Target: a density of 3.70 g/cm³, within 0.10 g/cm³, among 12 crystals that contain hydrogen. Method: PET-MAD-S 1.6+D3(BJ) in UPET, one candidate per run.

As a guide, the mean atomic mass of each candidate, already known, is listed in the following table.

```
candidate      structure  mean atomic mass (u)
BaGaGeH             P3m1                  70.2
NaH4C3N3O4           P-1                  11.3
BaSr3H6Se12N2        P-6                  57.6
NaH            rock salt                  12.0
LuAuH2F2             R3m                  68.7
LiHF2               R-3m                  11.5
Cs2GeH6            Fm-3m                  38.3
ScHO2             Cmc2_1                  19.5
CuHClF               R3m                  29.8
H6Se4C13             P-1                  20.8
BaAlGeH             P3m1                  59.5
GaAgH4O4            P2/m                  24.6
```

Among crystals that contain hydrogen, a higher mean atomic mass has mostly gone together with a higher density in earlier results. The search uses this as a guide. The first run is for BaAlGeH and gives 4.67 g/cm³. Since the value is too high, the next crystal should have a lower mean atomic mass. The choice is Cs2GeH6, at 38.3 u, and it yields 3.63 g/cm³. The deviation is within the tolerance. The crystal sought has therefore been found after two runs.